The aim is a mean nearest-neighbour distance of 1.525 Å for C (diamond), within 0.001 Å, and the shear strain between [001] and [110] needed for it is determined by calculation (r2SCAN+D3(BJ)-ATM, the unnamed code). The choice of setting is confined to 0, +1.12, +2.25 and +3.38 %, as runs cannot be performed anywhere else.

A first run was made at 0 %, giving 1.540 Å. The first run was made at an end of the available range, and the value obtained was too high. Only settings on one side therefore remain, and +1.12 % is used next. A value of 1.532 Å is obtained.

A straight line through the last two runs reaches the target at about +2.1 %. The nearest available setting, +2.25 %, was run next and gave 1.525 Å. At +2.25 %, a value of 1.525 Å was found, which meets the target of 1.525 Å. The search took three runs.